## Targeting a given elastic constant C12 within crystals of space group P4/nmm

The search covers 13 crystals of space group P4/nmm, with the aim of finding an elastic constant C12 of 64.82 GPa (tolerance 7.00 GPa). Candidates were calculated one after another with MACE-MPA-0 in MACE 0.3.16.

The candidates and their mean nearest-neighbour distances, as obtained in earlier calculations, are as follows.

```
candidate   mean nearest-neighbour distance (Å)
ZrSiO                                     2.288
ZrCoGe2                                   2.573
EuPdRuAs2                                 2.673
NiWGe                                     2.434
ZrNbCN                                    2.207
ZrSiS                                     2.618
ZrNiGe2                                   2.584
LaCuPS                                    2.673
Pd2PtIrGe2                                2.448
CdCoAs                                    2.537
ZrSiSe                                    2.708
CoNiSn4                                   2.687
Zn3SiO5                                   1.812
```

Within crystals of space group P4/nmm, earlier results link a larger mean nearest-neighbour distance to a lower elastic constant C12 in most cases. The candidates were chosen on this basis.

For LaCuPS, the first candidate, the calculated elastic constant C12 is 28.21 GPa.

Since the value falls short of the target, CdCoAs was taken next because of its smaller mean nearest-neighbour distance of 2.537 Å. The result is 69.71 GPa.

The result matches the target of 64.82 GPa within the tolerance, so this is the crystal sought.